Which of 11 crystals that contain silicon has a mean nearest-neighbour distance of 2.19 Å, within 0.03 Å? The mean nearest-neighbour distance is calculated with r2SCAN in VASP 6.6.1, one candidate at a time. For every candidate, the mean atomic mass is known in advance:

| candidate | mean atomic mass (u) |
|---|---|
| Si2Sn (Cm) | 58.29 |
| CaAgAuSiS4 (C2) | 62.66 |
| PdSi (rock salt) | 67.25 |
| SiGe7 (Amm2) | 67.06 |
| Zr3Si4SnS2O14 (Pm) | 33.03 |
| CdCu2SiTe4 (Aem2) | 97.25 |
| SiSn (I2_12_12_1) | 73.40 |
| Ge2SiN4 (I-42d) | 32.77 |
| Si7Ge4Sn (Cm) | 50.49 |
| NiSi3P4 (I-42m) | 33.36 |
| Mg4WSiO8 (P3m1) | 31.22 |

For crystals that contain silicon, earlier results indicate that the mean nearest-neighbour distance is mostly larger where the mean atomic mass is higher, which informs the choice of candidate. The search begins with SiSn, which gives 2.50 Å. Too high. Next comes Si2Sn, whose mean atomic mass is lower at 58.29 u, and it gives 2.43 Å. Since the result is too high, Si7Ge4Sn is chosen for its lower mean atomic mass (50.49 u). It gives 2.40 Å. NiSi3P4 follows, as its mean atomic mass of 33.36 u is lower and the last result was too high. The result is 2.19 Å. This is within the tolerance of the target, so this crystal is the one sought.